## Picking a crystal with a set formation energy from crystals that contain magnesium

Which of 13 crystals that contain magnesium has a formation energy of −3.911 eV/atom, within 0.090 eV/atom? The formation energy is calculated for one candidate at a time, with PBE+D3(BJ) in SIESTA.

Each candidate is listed here with its mean atomic mass, which needs no new calculation.

```
candidate     structure  mean atomic mass (u)
Mg2SnH2O5          Imm2                 24.93
Ca2MgF6            Immm                 24.27
MgSnN2             P3m1                 42.76
Mg3Zn2Se5          Immm                 59.85
Mg2Zn2Cd2S5O         Cm                 48.37
MgZnO2             P3m1                 30.42
MgZn6O7            Imm2                 37.76
Mg2Hg2Te3Se          Pm                113.95
Mg2SiGeO6            R3                 24.53
K2Mg2BiSb          P4mm                 76.26
Mg6SiGeSn          Imm2                 40.58
Mg6SiGe2           Immm                 35.46
MgZn6CdO8            Cm                 41.06
```

Earlier results for crystals that contain magnesium show that those with a higher mean atomic mass mostly have a higher formation energy. This guides the choice of candidates. For Mg2SiGeO6, the first candidate, the calculated formation energy is −2.459 eV/atom. The result lies above the target. The next candidate therefore has a lower mean atomic mass: Ca2MgF6, at 24.27 u, which gives −3.894 eV/atom. With this result, the search has found its crystal after two runs.